Finding the biaxial strain in the (100) plane that gives ScAlSi2O7 (C2) a target volume per atom

For ScAlSi2O7 (C2), the goal is a volume per atom of 10.922 Å³ within 0.020 Å³, and SevenNet-l3i5 calculations in SevenNet 0.13.0 are used to find the biaxial strain in the (100) plane that achieves it. Because the runs could be performed only at -1.5, -0.75, 0, +0.75 and +1.5 %, the search for the wanted value is restricted to these settings.

The first run, at -0.75 %, gives 10.633 Å³. The value so far was too low. Because stretching a crystal usually gives it more volume, the next run used 0 %, which gave 10.727 Å³. A straight line through the last two runs reaches the target at about +1.56 %. The nearest available setting is +1.5 %, which gives 10.914 Å³. This meets the target of 10.922 Å³ within the tolerance, and the search stops.